The aim was to find the strain along [110] under uniaxial stress at which the minimum direct gap of Cu2HgSiTe4 (I-42m) reached 0.277 eV, within 0.005 eV. Each run was an r2SCAN calculation in VASP. The calculations could be set up only at the following settings: -0.75, 0, +0.75 and +1.5 %.

The starting point was 0 %, where the value came out as 0.317 eV. The value exceeded the target, and one run alone gave no direction. A run at -0.75 % followed and gave 0.328 eV. Reversing direction, the next run was made at +1.5 %, giving 0.234 eV. From the last two runs, a linear estimate placed the target near +0.47 %. The closest setting that could be used was +0.75 %, where the value was 0.276 eV. The result matched the target of 0.277 eV within the tolerance, and no further runs were made.